For Pb3P2O8 (R-3m), we want a volume per atom of 13.68 Å³ (within 0.02 Å³) and ask which biaxial strain in the (11-20) plane gives it. Calculations with rev-vdW-DF2 in VASP were used to find out. The runs were limited to 0, +1, +2 and +3 %, so no other settings were available to us.

At 0 %, the result is 13.57 Å³. Since stretching a crystal usually gives it more volume and our value was too low, it made sense to try +1 % next. That run gave 13.69 Å³. This meets the target of 13.68 Å³ within the tolerance, which ends the search.